The aim is to identify which of 10 crystals that contain silicon has a Debye temperature of 266 K, within 7 K. The Debye temperature is calculated for one candidate at a time with BEEF-vdW in VASP. Earlier calculations provide the volume per atom for every candidate, as shown below.

```
candidate  structure  volume per atom (Å³)
Ca3SiO         Pm-3m                21.230
SiO2           I-42d                15.105
HfSiS4      I4_1/amd                21.121
Ca6SiGeO2      Fm-3m                21.405
TaSi3Ge4       P-43m                23.483
W2SiGe3         Amm2                14.993
RuSiO4          Cmmm                 9.423
Ca6SiGeO2     P4/mmm                21.404
Mg3ZnSi2       Pn-3m                20.449
Sr2SiO4       I4/mmm                12.473
```

Earlier results for crystals that contain silicon show that those with a larger volume per atom mostly have a lower Debye temperature. This is used to guide the choice of candidates. Starting with RuSiO4, a value of 744 K was obtained. Since the value was above the target, TaSi3Ge4 was tried next, with a larger volume per atom of 23.483 Å³. The result was 270 K. The value falls within the tolerance, so the search was stopped at this crystal.